Using PBEsol in VASP, we calculate the maximum gap near the Fermi level of 11 point defects in crystals that contain scandium one at a time until we find one that reaches 0.53 eV within 0.07 eV. Before starting, we list the distance to the site's neighbours of each candidate, which is known from earlier calculations.

```
candidate,crystal structure,defect,mean distance to neighbours (Å)
Ba2ScNbO6,Fm-3m,8.33% Cl,2.39
YSc2InN4,R3m,"12.5% Mg, −2.4% biaxial strain in the (0001) plane",2.26
Sc2FeBiO6,R3,"Pb-doped, cell of 40 atoms",2.20
Sc3AlInN5,Cm,"Ga-doped, cell of 30 atoms",2.20
ScAl6GaN8,C2/m,12.5% C,2.07
ScBiO3,R3c,"Hf-doped, cell of 30 atoms",2.08
Y2ScGaN4,R-3m,"Ca-doped, cell of 32 atoms",2.41
YScInN3,P3m1,"Ga-doped, cell of 24 atoms",2.26
LaSc2BiO6,R3,12.5% Zr,2.09
Sc2S3,Fddd,"Pb-doped, cell of 40 atoms",2.71
ScAlGaN3,I4mm,"Zn-doped, −2% biaxial strain in the (001) plane, cell of 30 atoms",2.21
```

Since earlier results for point defects in crystals that contain scandium mostly pair a larger distance to the site's neighbours with a smaller maximum gap near the Fermi level, we can use the distance to the site's neighbours to steer the search among these candidates.

The first candidate is Ca-doped Y2ScGaN4, and the calculation gives a maximum gap near the Fermi level of 0.62 eV.

This is too high, so a crystal with a larger distance to the site's neighbours is chosen next: Pb-doped Sc2S3, with a distance to the site's neighbours of 2.71 Å. It gives 0.53 eV.

The result lies close enough to the target of 0.53 eV, and this crystal is therefore the one sought.